Determination of the pressure that sets the effective electron mass of NaLaZr2O6 (Pmm2)

To find the pressure giving NaLaZr2O6 (Pmm2) an effective electron mass of 0.66 mₑ (tolerance 0.01 mₑ), a series of PBE calculations was run in CP2K. Calculations are available only at the following settings: 0, 3, 6 and 9 GPa.

At 0 GPa, the calculated value is 0.80 mₑ.

Run 1 was made at an extreme setting. Its result exceeds the target, which leaves the settings on one side as the only candidates. 3 GPa follows and yields 0.71 mₑ.

A linear estimate from the last two points puts the target near 4.7 GPa. The run at 6 GPa, the closest available setting, gives 0.66 mₑ.

This meets the target of 0.66 mₑ within the tolerance, and the search stops here.